### Tuning the mean nearest-neighbour distance of Sc2O3 (R-3c) by share of Sc replaced by Ga

At which share of Sc replaced by Ga does the mean nearest-neighbour distance of Sc2O3 (R-3c) equal 1.954 Å, within 0.003 Å? PBEsol calculations in Quantum ESPRESSO are used to answer this. Runs are available at 0, 25, 50, 75 and 100 % and at no intermediate or further settings.

At 0 %, the first calculation gives 2.056 Å. With the first run at the edge of the range giving too high a value, the search could only move in one direction. 50 % was therefore used next and gave 1.960 Å.

Continuing in the same direction to 100 % gives 1.932 Å, as the previous step was too short. With the target between the results at 50 % and 100 %, a run at 75 % is made next and gives 1.946 Å. The search ends without a setting that fits. Between 50 % and 75 %, two neighbouring settings, the result passes 1.954 Å, yet neither is close enough. The best is 50 % at 1.960 Å. Interpolating linearly gives about 61 % for the target.